# Searching crystals that contain carbon for a wanted estimated Vickers hardness

We looked for a crystal with an estimated Vickers hardness of 9.1 GPa, give or take 0.6 GPa, among 12 crystals that contain carbon. Candidates were calculated one by one with PBEsol in VASP. Earlier calculations have already provided the bulk modulus for all candidates. They are:

<table>
<tr><th>candidate</th><th>structure</th><th>bulk modulus (GPa)</th></tr>
<tr><td>Si5SnC6</td><td>P31m</td><td>206</td></tr>
<tr><td>Si4SnC5</td><td>P3m1</td><td>198</td></tr>
<tr><td>Si7C</td><td>P3m1</td><td>101</td></tr>
<tr><td>Ge5SnC6</td><td>P31m</td><td>176</td></tr>
<tr><td>Si7C</td><td>I-42m</td><td>114</td></tr>
<tr><td>Si9C</td><td>I-4</td><td>109</td></tr>
<tr><td>Si7C</td><td>Amm2</td><td>102</td></tr>
<tr><td>SiC</td><td>P6_3mc</td><td>222</td></tr>
<tr><td>Si4SnC5</td><td>Imm2</td><td>201</td></tr>
<tr><td>Si5C</td><td>I-4m2</td><td>114</td></tr>
<tr><td>Si2SnC3</td><td>Cmc2_1</td><td>191</td></tr>
<tr><td>Si7C</td><td>Pmm2</td><td>106</td></tr>
</table>

Earlier results for crystals that contain carbon show that those with a higher bulk modulus mostly have a higher estimated Vickers hardness. This helps decide which candidate to try next.

The first candidate is Si5SnC6, with an estimated Vickers hardness of 24.4 GPa.

Since that is too high, we pick Si7C (P3m1), whose bulk modulus is lower at 101 GPa. Its result is 8.9 GPa.

This crystal is the one we were after, and the search ends.